**Searching films with (11-20) faces for a target surface energy**

Among 15 films with (11-20) faces, one with a surface energy of 1.34 J/m² (tolerance 0.06 J/m²) is sought. Each candidate is calculated separately, PET-OMat-S in UPET. Known mean nearest-neighbour distances of the candidates, from earlier calculations:

```
candidate          crystal structure    film  mean nearest-neighbour distance (Å)
ZnS(11-20)                       R3m   7.7 Å                               2.2920
CoCu2Ag(11-20)                  P3m1   3.9 Å                               2.4585
GeSnC2(11-20)                    R3m   5.1 Å                               1.7478
ZnSiN2(11-20)                   R-3m   8.5 Å                               1.8574
VN(11-20)                    WC type   5.5 Å                               1.9578
Sc2Te2Se(11-20)                P-6m2   4.4 Å                               2.7020
ZnCo(11-20)                  WC type   7.7 Å                               2.4062
GaIn4As3P2(11-20)                R3m   4.2 Å                               2.5174
AgInTe2(11-20)                   R3m   4.7 Å                               2.7425
AuSnBi(11-20)                   P3m1   4.2 Å                               2.8009
KMgNiIO6(11-20)                 P312  10.4 Å                               2.0178
WSi2(11-20)                   P6_422  10.0 Å                               2.5377
InCuO2(11-20)                   P3m1   5.1 Å                               1.9866
InSb(11-20)                 wurtzite   9.4 Å                               2.8557
AlIn2P2N(11-20)                 P3m1   5.8 Å                               2.2456
```

For films with (11-20) faces, earlier results link mean nearest-neighbour distance and surface energy: where the mean nearest-neighbour distance is larger, the surface energy is mostly lower. This sets the order of the search.

Run 1, ZnS(11-20): 0.38 J/m². Below target. Next is ZnSiN2(11-20), with a smaller mean nearest-neighbour distance of 1.8574 Å: 1.37 J/m². This crystal meets the target within the tolerance. The search stops here.